### Tuning the shear modulus of FeCo (CsCl type) through the share of Fe replaced by Al

The shear modulus of FeCo (CsCl type) is to be brought to 100.73 GPa, within 0.50 GPa, by choosing the share of Fe replaced by Al. Calculations use PET-OMat-S in UPET. Only the settings 0, 25, 50, 75 and 100 % are available for calculation.

Starting at 25 %, the result is 88.38 GPa. Too low a value results. A second run at 75 % is made to find the direction and gives 100.48 GPa. The deviation from 100.73 GPa is within the tolerance. In total, the search took two runs.